For NaZn2TlF6 (Pmm2), the question is what pressure gives a mean nearest-neighbour distance of 2.165 Å, within 0.003 Å. Runs at different settings were calculated in SIESTA with PBE. Only a fixed set of settings is available for the runs, namely 0, 2.5, 5 and 7.5 GPa.

The value at 5 GPa, the first setting tried, is 2.147 Å.

The current result is too low. From physics it is known that pressure usually brings the atoms closer together. Following this, the next run used 2.5 GPa and gave 2.164 Å. With this value inside the tolerance, the search is finished.